We want the lattice parameter c of B2AsN (P-4m2) to be 4.2248 Å, within 0.0020 Å. The question is which pressure gives this. Calculations with PBEsol in GPAW answer it. The runs can be done at 0, 3, 6 and 9 GPa. No other settings are possible.

At 0 GPa, the first calculation gives 4.2747 Å.

We have a value that is too high. It is known that pressure usually shortens the lattice parameters. This points to 3 GPa as the next setting. That run gives 4.2570 Å.

Fit a straight line to the last two points. The target falls at about 8.5 GPa. So the next run is at 9 GPa. It gives 4.2247 Å.

The target of 4.2248 Å is reached within the tolerance. The search ends after three runs.

The next table sums up every run described above. The order is the order of the runs.

| pressure (GPa) | c (Å) |
|---|---|
| 0 | 4.2747 |
| 3 | 4.2570 |
| 9 | 4.2247 |